**Searching crystals that contain phosphorus for a wanted maximum zone-centre phonon frequency without LO shift**

The task is to find, among 13 crystals that contain phosphorus, a crystal with a maximum zone-centre phonon frequency without LO shift of 285 cm⁻¹ within 30 cm⁻¹. We calculate one candidate after another with SevenNet-0+D3(BJ), using SevenNet.

From earlier calculations, I already know the volume per atom of every candidate:

| candidate | structure | volume per atom (Å³) |
|---|---|---|
| Al2AsP | R3m | 21.48 |
| Ga5As4P | R3m | 22.30 |
| Lu2AsPO8 | I-4m2 | 12.01 |
| Ga8As3P5 | Pm | 21.10 |
| In4Sb3P | P-4m2 | 32.48 |
| Al4GaSb2P3 | R3m | 23.21 |
| Rb2BaMgP2O8 | P-3m1 | 14.05 |
| Al2GaIn4P7 | R3m | 23.10 |
| In5As4P | R3m | 27.76 |
| GaP | wurtzite | 20.14 |
| AlGa3In2P6 | P3m1 | 21.85 |
| Ga2AsP | R3m | 21.42 |
| Li6LaYP4 | P2/m | 16.11 |

Among crystals that contain phosphorus, a larger volume per atom mostly goes with a lower maximum zone-centre phonon frequency without LO shift, according to earlier results. This guides which candidate I pick next. Our first calculation treats Ga2AsP and gives a maximum zone-centre phonon frequency without LO shift of 346 cm⁻¹. To bring the result down, we look for a crystal with a larger volume per atom. Ga5As4P, at 22.30 Å³, gives 347 cm⁻¹. Instead of approaching the target, the result for Ga5As4P moves away from it. So the volume per atom is only part of the picture, and we carry on. Since the last value is too high, the next candidate is Al4GaSb2P3, with a larger volume per atom of 23.21 Å³. We obtain 443 cm⁻¹. The result for Al4GaSb2P3 moves away from the target, against the rule of thumb, so the volume per atom is not all that counts. We continue the search. Because the result is too high, we move to a larger volume per atom and choose In5As4P (27.76 Å³). Its result is 314 cm⁻¹. That is close enough to 285 cm⁻¹, and the search ends with this crystal.